Among 12 crystals of space group Pc, one with a density of 5.7 g/cm³, within 0.1 g/cm³, was searched for by calculating candidates one by one with HSE06 in VASP. The table below lists the known mean atomic mass of each candidate.

| candidate | mean atomic mass (u) |
|---|---|
| AlGaCu2Te4 | 92 |
| Na2AlGaTe4 | 82 |
| AlGaAg2Te4 | 103 |
| SnPbTeSe | 133 |
| CdCu2SnSe2S2 | 73 |
| SnSeS | 77 |
| ZnSiSbAs | 73 |
| Ga2Cu2Te3S | 85 |
| MgAs3P | 56 |
| HfTiSe4 | 90 |
| InAgTeSe | 107 |
| Li2AlGaTe4 | 78 |

For crystals of space group Pc, earlier results indicate that the density is mostly higher where the mean atomic mass is higher. This served as a guide in the search. The first candidate, AlGaCu2Te4, gives a density of 5.5 g/cm³. The result falls short of the target. Moving to a higher mean atomic mass, we calculated InAgTeSe (107 u) and obtained 5.7 g/cm³. This crystal is therefore the one sought, and the search ended after two runs.